Using PET-OMAD-S as run in UPET 0.3.1, calculations are performed for PbClF (P4/nmm) at several values of the strain along [001] under uniaxial stress until its volume per atom lies within 0.010 Å³ of 19.644 Å³. The calculations are possible at the settings -4.5, -3, -1.5 and 0 % and at no others.

The search begins at 0 %, where the result is 19.861 Å³. So far the value is too high. Since stretching a crystal usually gives it more volume, the next setting should lie on the side that corrects this, and -3 % was chosen. It gave 19.688 Å³. This moved towards the target without reaching it. Continuing in the same direction, a run at -4.5 % gives 19.643 Å³. This result lies close enough to the target, so no further runs are needed.